We search 9 crystals that contain titanium for a formation energy of -2.95 eV/atom, within 0.05 eV/atom. Each candidate needs its own calculation. These use LDA in SIESTA.

Earlier calculations give the mean nearest-neighbour distance of every candidate. These values are listed below.

| candidate | structure | mean nearest-neighbour distance (Å) |
|---|---|---|
| Hf3Ti5Si8 | Pmm2 | 2.59 |
| Ti3V2MoN6 | Pmm2 | 2.05 |
| Hf2TiSi6 | C222 | 2.59 |
| TiSeS | P2_1/m | 2.43 |
| TiNiSn | half-Heusler | 2.52 |
| TiMoC | R3m | 2.08 |
| TiWN2 | Pmm2 | 2.13 |
| TiWO4 | Cmmm | 1.96 |
| ZrTi2NbSi8 | Pmm2 | 2.50 |

The choice is guided by earlier results for crystals that contain titanium. In those, the mean nearest-neighbour distance and the formation energy mostly increase together. A larger mean nearest-neighbour distance therefore points to a higher formation energy.

We start with TiMoC. The result is -0.49 eV/atom. This is too high. So we pick a crystal with a smaller mean nearest-neighbour distance: TiWO4, with 1.96 Å. It gives -2.92 eV/atom. The value agrees with -2.95 eV/atom within the tolerance. So this crystal is the one we wanted.